The aim is to find the biaxial strain in the (010) plane that brings the mean nearest-neighbour distance of Ti5Ir6Mo (Pm) to 2.6148 Å, within a tolerance of 0.0003 Å. The calculations are carried out with PET-OMAD-S in UPET. No settings other than -1.5, -0.75, 0, +0.75 and +1.5 % could be computed in this series.

The series began at +0.75 %, with a result of 2.6139 Å.

Given that stretching a crystal usually moves its atoms apart, a value that is too low indicates on which side the next setting should lie. Accordingly, +1.5 % was chosen and gave 2.6147 Å. The result agrees with the target of 2.6148 Å within the tolerance, so no further runs are needed. The search took two runs.